For Zn4TeSe2S (P3m1), the biaxial strain in the (0001) plane was sought at which the minimum direct gap equals 0.94 eV, within 0.01 eV. The answer was obtained from r2SCAN calculations in GPAW. The answer has to be looked for among -2, -1, 0, +1 and +2 %, since runs are possible at these settings only.

A value of 0.87 eV was obtained from the first run, at 0 %. Too low a value was obtained, and one run does not show which way to go. A second run at -2 % gave 0.78 eV. A straight line through the last two results gives about +1.6 % for the target. The nearest available setting is +2 %, which gave 0.94 eV. The tolerance is met by this value, so the search was concluded.